Finding the biaxial strain in the (100) plane that gives LuMnHg2 (P4/mmm) a chosen strain normal to the plane

At which biaxial strain in the (100) plane does the strain normal to the plane of LuMnHg2 (P4/mmm) reach -2.9 %, to within 0.3 %? Calculations with PBEsol in VASP 6.6.1 answer this. No setting other than -2, -1, +1 and +2 % can be run.

Starting at -2 %, the value comes out at 2.9 %.

So far the result is too high. It is known that a crystal that is stretched in a plane usually gets thinner across it. The search therefore moves to -1 %, which gives 1.4 %.

The last two runs, joined by a straight line, point to about +1.9 %. The run is made at +2 %, the nearest setting, and gives -2.8 %.

This is close enough, and the search ends.